Finding the biaxial strain in the (11-20) plane that gives NaNbO3 (R3m) a target volume per atom

This search asks which biaxial strain in the (11-20) plane gives NaNbO3 (R3m) a volume per atom of 13.32 Å³, within 0.03 Å³. The calculations are done with PBE in VASP 6.6.1. Runs can be done at 0, +1.2, +2.4 and +3.6 %, but not at any setting in between or beyond.

The first run, at 0 %, gives 12.73 Å³. The value we have is too low, and we know that stretching a crystal usually gives it more volume. That points us to +1.2 %. This run gives 12.92 Å³. A linear estimate from the last two runs points to about +3.7 %. We use +3.6 %, the nearest setting we can run, and obtain 13.34 Å³. This lies within the tolerance, and we stop here after three runs.

Here is the full list of runs, kept in the order in which we made them.

| strain (%) | volume per atom (Å³) |
|---|---|
| 0 | 12.73 |
| 1.2 | 12.92 |
| 3.6 | 13.34 |